The question is at which pressure the lattice parameter c of Zr2TiVS8 (P-3m1) reaches 21.25 Å, within 0.04 Å. Calculations with SevenNet-0+D3(BJ) in SevenNet 0.13.0 answer it. Calculations are available only at 0, 1, 2 and 4 GPa, so the answer must be chosen from these settings.

A first calculation at 0 GPa yields 22.02 Å. It is known that pressure usually shortens the lattice parameters. The present value is too high, so the search moves to 1 GPa and obtains 21.71 Å.

A straight line through the last two runs reaches the target near 2.5 GPa. The nearest available setting, 2 GPa, gives 21.51 Å. A linear estimate from the last two results puts the target at about 3.3 GPa, so the run is made at 4 GPa, the closest setting available, and gives 21.25 Å. The result is within the tolerance, which ends the search after four runs.

The following table summarizes every run in the sequence in which it was carried out.

| pressure (GPa) | c (Å) |
|---|---|
| 0 | 22.02 |
| 1 | 21.71 |
| 2 | 21.51 |
| 4 | 21.25 |